Which of 12 crystals that contain gold has a degree of spin polarisation near the Fermi level of 22.1 %, within 2.0 %? To answer this, we run PBE calculations in SIESTA, one candidate at a time. Earlier calculations supply the mean nearest-neighbour distance for all candidates, and I list them here.

```
candidate      structure  mean nearest-neighbour distance (Å)
InCoAu2Sn2          Immm                               2.7867
CoAu2Rh             C2/m                               2.7564
Mn2ZnAu           P4/mmm                               2.6989
FeAu7              Im-3m                               2.8251
Ni2Au             I4/mmm                               2.5030
FeNiAuPt            Pmmm                               2.6691
FeAuSe2              R3m                               2.4363
FeAuIr6           P4/mmm                               2.6928
NiAu                C2/m                               2.5598
CrAu4               I4/m                               2.9022
MnAuSi      half-Heusler                               2.6064
NiAuO2          P6_3/mmc                               2.0035
```

For crystals that contain gold, earlier results link a larger mean nearest-neighbour distance to a lower degree of spin polarisation near the Fermi level in most cases, and this guides the choice. For the first candidate, FeNiAuPt, we obtain 69.4 %. Because the result is too high, we move to a larger mean nearest-neighbour distance and choose CrAu4 (2.9022 Å). Its result is 22.7 %. This matches 22.1 % within the tolerance, so the search ends here after two runs.